**Using share of Te replaced by S to steer WMoTe4 (single layer) toward a chosen lattice parameter b**

At which share of Te replaced by S does the lattice parameter b of WMoTe4 (single layer) reach 5.960 Å, within 0.030 Å? We answer this with optB88-vdW calculations in SIESTA 5.4.2. We can only run the calculations at 0, 25, 50, 75 and 100 %.

First setting: 100 %. Result: 5.723 Å. The value from the first run, made at the extreme setting, is too low. With only one direction left, we take 50 % next. The result is 6.295 Å. A linear estimate based on the last two runs gives 79 %. Next is 75 %, the closest available setting, with a result of 5.973 Å. That meets the target: at 75 % the value is 5.973 Å. This took three runs.